Finding the pressure that gives a target lattice parameter a for GeBi2Te2S2 (Imm2)

Target: lattice parameter a of GeBi2Te2S2 (Imm2) equal to 5.63 Å within 0.01 Å, varying pressure. Method PBEsol, code unnamed. The setting can only take the values 0, 2, 4 and 6 GPa.

A first run at 0 GPa yields 5.68 Å.
The last value is too high, and pressure usually shortens the lattice parameters. The next setting is therefore 4 GPa, with a result of 5.58 Å.
Fitting a line through the last two results puts the target near 2.0 GPa. I ran the nearest setting, 2 GPa: 5.63 Å.
That is within the tolerance of the target, so the search stops here after three runs.